The question was which of 12 crystals of space group I-4m2 has a band gap of 0.89 eV, within 0.10 eV. The band gap had to be calculated with WC in GPAW 26.7.0 for one candidate at a time. For the structures themselves, I relied on an earlier relaxation with PBEsol. The table below lists the mean atomic mass of each candidate, which was known beforehand:

```json
[
  {"candidate": "BaSrCu4O4", "mean atomic mass (u)": 54.31},
  {"candidate": "LuTaO4", "mean atomic mass (u)": 69.99},
  {"candidate": "AlGa2N3", "mean atomic mass (u)": 34.74},
  {"candidate": "Ga2GeTe4", "mean atomic mass (u)": 103.21},
  {"candidate": "TaAlO4", "mean atomic mass (u)": 45.32},
  {"candidate": "Cu2AgI3", "mean atomic mass (u)": 102.61},
  {"candidate": "Cd2HgTe2Se", "mean atomic mass (u)": 126.60},
  {"candidate": "AlGa2Sb3", "mean atomic mass (u)": 88.62},
  {"candidate": "GaIn2P3", "mean atomic mass (u)": 65.38},
  {"candidate": "PbSb2Te4", "mean atomic mass (u)": 137.30},
  {"candidate": "Zn2HgSe2S", "mean atomic mass (u)": 86.89},
  {"candidate": "AlGa2P3", "mean atomic mass (u)": 43.23}
]
```

In earlier results for crystals of space group I-4m2, the mean atomic masses and band gaps mostly move in opposite directions, a higher mean atomic mass going with a smaller band gap. I used this when choosing among the candidates. Starting with Ga2GeTe4, I obtained a band gap of 0.00 eV. To bring the value up, the next crystal needed a lower mean atomic mass. I took LuTaO4, with 69.99 u, and the result was 2.55 eV. On a straight line through the two latest results, the target corresponds to a mean atomic mass of about 91.62 u. Among the remaining crystals, AlGa2Sb3 is closest at 88.62 u. It gave 0.37 eV. A linear estimate from the last two results gives a mean atomic mass of about 84.18 u. The closest remaining candidate is Zn2HgSe2S, with 86.89 u, which gave 0.38 eV. I regret that the search ended without finding a crystal that meets the requirement. By the rule that guided it and by the results obtained, the mean atomic mass of the wanted crystal should fall between 69.99 u and 86.89 u. No untried candidate lies in that interval. Of all the crystals computed, Zn2HgSe2S came closest, with 0.38 eV.